Which of 11 crystals of space group P-6m2 has a linear thermal expansion coefficient at 300 K of 5.15 ×10⁻⁶/K, within 0.40 ×10⁻⁶/K? We calculate the linear thermal expansion coefficient at 300 K for one candidate at a time, with PBEsol in VASP. The table below lists the shear modulus of every candidate, taken from earlier calculations.

```
candidate  shear modulus (GPa)
Sc7Ti                    36.02
Ta2VN3                  253.13
Au2SnBi                  21.04
BaScGeH                  28.66
NiIr3                   135.32
VWN2                    242.09
NiRh3                   105.55
Al2CuPt                  51.82
ZrWC2                   157.77
NiCu3                    66.25
CaScGeH                  26.48
```

For crystals of space group P-6m2, earlier results suggest that the linear thermal expansion coefficient at 300 K is mostly smaller when the shear modulus is higher. We let this guide the search.

1. The first candidate is BaScGeH, with a linear thermal expansion coefficient at 300 K of 14.29 ×10⁻⁶/K.
2. That is too high, so the next crystal should have a higher shear modulus: Ta2VN3, with 253.13 GPa. It gives 4.45 ×10⁻⁶/K.
3. Fitting a straight line to the last two points suggests a shear modulus of about 237.16 GPa. The candidate closest to that is VWN2 (242.09 GPa): 4.95 ×10⁻⁶/K.

This crystal meets the target within the tolerance, and the search ends after three runs.